Tuning the maximum gap near the Fermi level of SnSiO4 (Cmmm) by share of O replaced by N

This search aimed to find the share of O replaced by N that brings the maximum gap near the Fermi level of SnSiO4 (Cmmm) to 0.64 eV, within 0.05 eV. All runs used PBEsol in GPAW 26.7.0. Structure relaxation had been done in advance, with r2SCAN. Only the settings 0, 6.25, 12.5 and 25 % were available for the runs.

A first run was made at 0 % and gave 1.92 eV.

After the first run at the end of the range gave too high a value, the only settings left were on one side of it. We ran 12.5 % next. The result was 0.64 eV.

This was close enough to 0.64 eV, which ended the search after two runs.